The task is to find, among 11 crystals that contain hafnium, one with a longitudinal speed of sound of 2.056 km/s, within 0.100 km/s. Candidates are calculated one after another with PBE in VASP. Earlier calculations provide the mean nearest-neighbour distance of all candidates, listed here.

```
candidate,structure,mean nearest-neighbour distance (Å)
HfVO4,Pc,1.911
Hf2CN,P4/mmm,2.295
HfSi2GeO8,Pmmm,1.862
HfH2,I4/mmm,2.048
HfTiS4,Pc,2.453
HfTiSiGeO8,I-4m2,1.758
HfGeO4,P-42_1m,1.953
CsRbHfCl6,F-43m,2.747
Zr3HfN4,Pm-3m,2.291
HfNiO3,R-3,2.047
HfTiPb2O6,Fm-3m,2.163
```

For crystals that contain hafnium, earlier results suggest that the longitudinal speed of sound is mostly lower where the mean nearest-neighbour distance is larger. We use this as a guide. The first candidate is HfSi2GeO8, and its longitudinal speed of sound comes out as 8.048 km/s. The result is too high. Going to a larger mean nearest-neighbour distance leads us to CsRbHfCl6 (mean nearest-neighbour distance 2.747 Å), with a result of 2.114 km/s. This matches the target of 2.056 km/s within the tolerance, so this crystal is the one we were looking for, found after two runs.